We want to find the biaxial strain in the (001) plane at which Fe2Ni4SiGe (P4/mmm) has a density of 8.68 g/cm³, give or take 0.01 g/cm³. To get there, we run LDA in VASP 6.6.1. We can only run it at -1, 0, +1 and +2 %, so those are the settings to pick from.

We start at 0 % and get 8.74 g/cm³. The value so far is too high, and we know that stretching a crystal usually lowers its density. That points us to +1 %, which gives 8.68 g/cm³. That's within the tolerance of the target, so we can stop here.